### Screening crystals of four elements for a wanted minimum direct gap

The question for this entry: which of 13 crystals of four elements has a minimum direct gap of 2.844 eV, within 0.080 eV? We calculate the minimum direct gap with PBE+D3 in SIESTA 5.4.2, one candidate at a time. The atomic positions and cell shapes used here were obtained earlier with PBEsol. The table below lists the mean atomic mass of each candidate, which is already known.

```
candidate    structure  mean atomic mass (u)
MgZn2Cd2Te5       Imm2                   102
Si2GeSn3N8          Pm                    43
Al3InAs2N2          C2                    47
AlGaIn2Sb4         I-4                   102
Li2ZnGeO4         C2/m                    27
MgCd4Se4S         Imm2                    82
AlIn2SbAs2        Imm2                    88
Al3Ga2InAs6         Pm                    65
ZnHgSnS4           I-4                    73
MgZn3SeS3           Cm                    49
Al3Ga2SbAs4        R3m                    64
ZnCd3Se2S2         R3m                    78
MgZn3HgS5          R3m                    58
```

Earlier results tell us that for crystals of four elements, the minimum direct gap is mostly smaller when the mean atomic mass is higher. That guides the choice here.

For ZnCd3Se2S2, the first candidate, the minimum direct gap is 0.832 eV. Too low. The next candidate is Li2ZnGeO4, with a lower mean atomic mass of 27 u, and it gives 2.900 eV. This is close enough to the target of 2.844 eV, and the search ends with this crystal after two runs.